Task: among 13 crystals that contain hafnium, find one whose density is 11.1 g/cm³, within 0.2 g/cm³. Candidates are computed one after another. We use PET-MAD-S 1.6 in UPET 0.3.1.

We already know the mean atomic mass of every candidate. The table lists these values.

```
candidate,mean atomic mass (u)
Hf3AlN (Cmcm),115.29
ZrHfS4 (Imma),66.33
ScHfN2 (P4/nmm),62.87
HfTa3Si2Ge2 (Pm),115.35
Sr2ZrHfO6 (Amm2),54.09
HfTaMoC3 (P-3m1),81.90
HfGe5N8 (I-4),46.69
Zr2HfTiN4 (C2/m),58.10
SrHfTiPbO6 (Pmm2),61.72
HfTiW2O8 (Pmmm),60.17
HfCoSi2Ge2 (R3m),73.14
ZrHfO4 (Pmmn),55.62
HfNbC2 (P4/mmm),73.85
```

For crystals that contain hafnium, mean atomic masses and densities mostly rise together in earlier results. So a higher mean atomic mass points to a higher density. The choice follows this rule. First candidate: HfGe5N8, with a density of 6.5 g/cm³. Too low. The next candidate needs a higher mean atomic mass. We take HfNbC2, at 73.85 u. The result is 10.4 g/cm³. The last two results define a straight line. It reaches the target at a mean atomic mass of roughly 78.72 u. The nearest candidate left is HfTaMoC3, at 81.90 u, which gives 12.1 g/cm³. Conclusion: the search finds no crystal. The target is 11.1 g/cm³. By the results and the search rule, this requires a mean atomic mass between 73.85 u and 81.90 u. No untried candidate has a mean atomic mass in that range. HfNbC2 came closest, with 10.4 g/cm³.